## ZnS (P6_3mc): determination of the pressure required for a specified volume per atom

At what pressure does ZnS (P6_3mc) have a volume per atom of 18.430 Å³, within 0.050 Å³? This is determined by calculation, using AM05 in VASP 6.6.1. Calculations can only be run at the following settings: 0, 1.5, 3 and 4.5 GPa.

We began at 3 GPa, which gives 18.700 Å³. Because pressure lowers the volume per atom, a value that is too high points towards 4.5 GPa. That setting is run next and yields 18.400 Å³. This meets the target of 18.430 Å³ within tolerance. The search is complete after two runs.